Problem: at which pressure does the lattice parameter a of TaPtS4 (P2/m) reach 5.64 Å, within 0.01 Å? We answer this with optB88-vdW calculations in CP2K. Calculations are available only at the following settings: 0, 0.5, 1 and 1.5 GPa.

Starting at 0 GPa, the calculation yields 5.70 Å. So far the result is too high. We know that pressure usually shortens the lattice parameters. Following that, the next run uses 0.5 GPa and yields 5.64 Å. Here the result meets the target within the tolerance, and the search is complete after two runs.